## On the choice of pressure for a given lattice parameter c of Al2CO (P-6m2)

Calculations with PBEsol, performed in Quantum ESPRESSO, are used to determine the pressure at which the lattice parameter c of Al2CO (P-6m2) equals 4.053 Å to within 0.002 Å. Calculations are available only at the following settings: 0, 3, 6 and 9 GPa.

The first run, at 0 GPa, gives 4.071 Å. The result up to this point is too high. Given that pressure usually shortens the lattice parameters, the setting 6 GPa is examined next. It gives 4.038 Å. A straight line through the last two results reaches the target at about 3.3 GPa. The nearest available setting, 3 GPa, gives 4.054 Å. The result lies within the tolerance, so the search is concluded.